In this exercise, the biaxial strain in the (0001) plane is varied until the minimum direct gap of MgCd2Te3 (P3m1) lies within 0.01 eV of 0.99 eV. The minimum direct gap is calculated with PBEsol in VASP 6.6.1. The settings that can be run are -1, 0, +1 and +2 %, and nothing in between.

We start at 0 % and obtain 1.04 eV. This is too high, and a single run does not show which way to go, so a second run is made at −1 %. It gives 1.05 eV. The direction has to be reversed, so the next run is at +2 %, which yields 0.87 eV. Between 0 % and +2 % the target must be crossed, so we run at +1 % and obtain 0.99 eV. The target of 0.99 eV is now met within the tolerance, and the search is complete.

Below, each run appears in the order it was made.

\begin{tabular}{lr}
\hline
strain (\%) & minimum direct gap (eV) \\
\hline
0 & 1.04 \\
-1 & 1.05 \\
2 & 0.87 \\
1 & 0.99 \\
\hline
\end{tabular}